### Finding the pressure that gives Mg2IBr3 (P3m1) the minimum direct gap I want

Which pressure brings the minimum direct gap of Mg2IBr3 (P3m1) to 3.097 eV, within 0.005 eV, can be answered with PBE+D3(BJ) calculations in VASP, and that is what was done here. The calculations can only be done at 0, 1, 2 and 3 GPa, not at values in between.

The first run, at 0 GPa, gives 3.028 eV.

The first run used the setting at the very end of the range, and its result was too low, so the search continued with the settings on the only side left, beginning with 2 GPa. It gave 3.099 eV. The result is within the tolerance, which ends the search after two runs.